The aim here is to find the thickness of a film with (0001) faces at which the mean nearest-neighbour distance of Li3Bi (P6_3/mmc) reaches 2.727 Å, to within 0.002 Å. This was done with calculations using PBEsol in GPAW. It should be said that runs could only be carried out at 4.2, 8.5, 12.7 and 16.9 Å, and no intermediate settings were considered.

The search began with a run at 16.9 Å, giving 2.732 Å. The first run used the setting at one end of the available range, and the value it gave was too high. This meant that only the settings on one side of it were left to try, so the next run used 8.5 Å, which gave 2.715 Å. The results at 8.5 Å and 16.9 Å are on either side of the target, so 12.7 Å was chosen next. This gives 2.726 Å. This is close enough to 2.727 Å to meet the tolerance, and so the search ended.